### Bi3Sb (Pm): setting the volume per atom by strain along [001] under uniaxial stress

Sought here is the strain along [001] under uniaxial stress that gives Bi3Sb (Pm) a volume per atom of 33.829 Å³ within 0.030 Å³. The values come from PBEsol in GPAW. Sampling is restricted to 0, +0.75, +1.5 and +2.25 %, with nothing in between.

Starting at +0.75 % yields 33.653 Å³. It is known that stretching a crystal usually gives it more volume. With the current value too low, that points to +2.25 %, and the run there gives 34.004 Å³. A straight line through the last two runs reaches the target at about +1.50 %. The nearest available setting, +1.5 %, gives 33.840 Å³. The target of 33.829 Å³ is met within the tolerance, and the search is complete after three runs.